To determine at which isotropic strain the pressure of AgInTe2 (chalcopyrite) comes to 3.55 GPa (within 0.20 GPa), we performed a series of PBEsol calculations with the unnamed code. Runs can be carried out only at -3, -2.25, -1.5 and -0.75 %, with no intermediate settings.

A first calculation at -3 % gives a value of 5.12 GPa. So far the value is too high. It is known that compressing the lattice raises the pressure, and the search therefore continues with -1.5 %, for which we obtain 2.26 GPa. From a straight line through the last two points, the target should lie at roughly -2.18 %. The run at -2.25 %, the nearest setting available, yields 3.61 GPa. Since this is within the tolerance, the search is complete after three runs.